**Finding the pressure at which HfO2 (P4_2/nmc) reaches a target volume per atom**

We look for the pressure at which HfO2 (P4_2/nmc) has a volume per atom of 10.532 Å³. A difference of 0.040 Å³ is allowed. The runs use PET-OMAD-S+D3(BJ) in UPET 0.3.1. The choice is limited to 0, 4, 8 and 12 GPa. A run at a setting in between is not possible.

The first setting is 0 GPa. It gives 10.662 Å³.

From physics we know that pressure lowers the volume per atom. The current value is too high, so we move to 8 GPa. The result is 10.288 Å³.

Fit a straight line to the last two points. It predicts the target at about 2.8 GPa. So we try 4 GPa, which gives 10.459 Å³.

So none of the available settings works. The results for the neighbours 0 GPa and 4 GPa enclose 10.532 Å³, yet both lie outside the tolerance. The nearer one is 4 GPa, with 10.459 Å³. A straight line through both results reaches 10.532 Å³ near 2.6 GPa.